Search among crystals that contain bismuth for a target elastic constant C44

The aim was to find which of 11 crystals that contain bismuth had an elastic constant C44 of 45.4 GPa, within 2.0 GPa. The elastic constant C44 was calculated for one candidate at a time with SevenNet-l3i5 in SevenNet 0.13.0.

The table below lists the volume per atom of each candidate, taken from earlier calculations.

| candidate | structure | volume per atom (Å³) |
|---|---|---|
| Al2Ga5BiO12 | R3 | 10.4 |
| Ga2InBiO6 | P-3m1 | 12.9 |
| LaTi2BiO6 | P4/mmm | 12.4 |
| Ba6Na2BiSbO12 | R-3 | 17.6 |
| Gd2BiN | P4/nmm | 23.9 |
| HgBiO2 | P6_3/mmc | 20.3 |
| LiBiO2 | P6_3/mmc | 17.5 |
| LaScAlBiO6 | R3 | 13.6 |
| K3Bi | Fm-3m | 41.6 |
| Li5Bi | R32 | 20.3 |
| KRu2BiO6 | P4/mmm | 12.5 |

The candidates were ordered using earlier results for crystals that contain bismuth: in those, a larger volume per atom mostly meant a lower elastic constant C44. The search began with Al2Ga5BiO12, which gave 59.7 GPa. Too high, so the search moved to a larger volume per atom, choosing LaScAlBiO6 at 13.6 Å³. It gave 43.4 GPa. This crystal met the target within the tolerance, so the search ended here.